## Screening crystals that contain lead by longitudinal speed of sound

The search covers 12 crystals that contain lead and looks for a longitudinal speed of sound of 3.430 km/s ± 0.100 km/s. Each candidate gets its own LDA calculation in GPAW 26.7.0.

Already known for each candidate is the mean atomic mass, listed here:

```
candidate                  mean atomic mass (u)
CsPbI3 (cubic perovskite)                 144.2
SnPb3 (Cu3Au type)                        185.1
MgPb3Se4 (Pm-3m)                          120.2
Sr2ZrPbO6 (P4/mmm)                         57.0
HfPdPb (half-Heusler)                     164.0
PbS (rock salt)                           119.6
Pd3Pb (Cu3Au type)                        131.6
CdPb2Se3 (P-3m1)                          127.3
SiGe2Pb (P-4m2)                            95.1
Mg3PbS4 (Pm-3m)                            51.0
Ca2ZrPbO6 (P4/mmm)                         47.5
TaPbNO2 (P4/mmm)                           86.8
```

For crystals that contain lead, earlier results link a higher mean atomic mass to a lower longitudinal speed of sound in most cases. The search uses this to pick candidates. We start with Sr2ZrPbO6. Its longitudinal speed of sound comes out as 6.301 km/s. Since the value is too high, we choose CsPbI3, whose mean atomic mass is higher at 144.2 u. Its result is 2.468 km/s. The linear estimate from the last two results is a mean atomic mass of about 122.3 u. The nearest remaining candidate is MgPb3Se4, at 120.2 u, which gives 3.667 km/s. A linear estimate points to a mean atomic mass of roughly 124.9 u. The closest remaining candidate is CdPb2Se3, with 127.3 u. It yields 3.455 km/s. This crystal meets the target of 3.430 km/s. The search ends after four runs.